The task is to find, among 12 crystals that contain antimony, a crystal with a longitudinal speed of sound of 4.55 km/s, to within 0.08 km/s. Each candidate is calculated separately with r2SCAN in the unnamed code.

We start from what is known. The following table lists the mean atomic mass of each candidate.

| candidate | structure | mean atomic mass (u) |
|---|---|---|
| Al4SbAs2P | P3m1 | 51.3 |
| GaPb2SbO6 | P4/mmm | 70.2 |
| AlGaInSb3 | P6_3mc | 96.1 |
| Sc4PdPt3Sb4 | P-43m | 113.2 |
| ZnAlSbSe | R3m | 73.3 |
| KGeSb | P6_3mc | 77.8 |
| InCu2Sb | P-6m2 | 90.9 |
| Ga4SbAsP2 | Amm2 | 67.2 |
| V4Fe4BiSb3 | P-43m | 83.5 |
| MgSiSbAs | I2_12_12_1 | 62.3 |
| BaCd2Sb2 | P-3m1 | 121.1 |
| AlGa2Sb3 | I-4m2 | 88.6 |

A trend from earlier results guides the choice. Among crystals that contain antimony, those whose mean atomic mass is higher mostly have a longitudinal speed of sound that is lower.

We begin with InCu2Sb. Its longitudinal speed of sound comes out as 4.12 km/s. We are below the target, so the next crystal should have a lower mean atomic mass. KGeSb fits, with 77.8 u, and gives 3.66 km/s. The rule of thumb fails for KGeSb. Its result lies further from the target, so the mean atomic mass does not tell the whole story. We go on. We are below the target, so the next crystal should have a lower mean atomic mass. Al4SbAs2P fits, with 51.3 u, and gives 5.95 km/s. From the last two points, a straight line gives a mean atomic mass of about 67.5 u for the target. We pick Ga4SbAsP2, whose mean atomic mass of 67.2 u is nearest, and obtain 5.27 km/s. We are above the target, so the next crystal should have a higher mean atomic mass. ZnAlSbSe fits, with 73.3 u, and gives 4.56 km/s. This is within the tolerance of the target, so this crystal is the one we were looking for.